Among 8 crystals that contain nitrogen, a crystal with a band gap of 1.2 eV within 0.1 eV is sought. The band gap is obtained for one candidate after another from PBE calculations in CP2K. The geometries were taken from an earlier relaxation with PBEsol. The table below lists the known mean atomic mass for each candidate.

| candidate | mean atomic mass (u) |
|---|---|
| Ga5C3N (P6_3mc) | 44 |
| LiPN2 (I-42d) | 16 |
| HfMo2N3 (P-6m2) | 69 |
| Zr4CN (Cmmm) | 65 |
| Al3As2N (I-4m2) | 41 |
| ScAl2N3 (Cmc2_1) | 23 |
| NaTiCuN2 (P-4m2) | 32 |
| HfTi3N2 (Amm2) | 58 |

Previous results for crystals that contain nitrogen suggest that a higher mean atomic mass is mostly accompanied by a smaller band gap. The next candidate is chosen on this basis.

1. For HfTi3N2, the first candidate, the calculated band gap is 0.0 eV.
2. Since the result falls short of the target, the next candidate should have a lower mean atomic mass. This is Al3As2N (41 u), which gives 0.3 eV.
3. The result lies below the target, so NaTiCuN2 is taken next because of its lower mean atomic mass of 32 u. It gives 1.2 eV.

The search is therefore complete, with this crystal as the result after three runs.